Setting pressure so that InSb (zinc blende) has the wanted volume per atom

We look for the pressure that brings the volume per atom of InSb (zinc blende) to 33.301 Å³, within 0.100 Å³, calculating each setting with PBEsol in VASP 6.6.1. We can only run the calculations at 0, 1, 2 and 3 GPa.

The first run, at 0 GPa, gives 34.690 Å³. The current value is too high. From physics, pressure lowers the volume per atom. That points us to 2 GPa, and the run gives 33.252 Å³. This is within the tolerance, so the search ends here.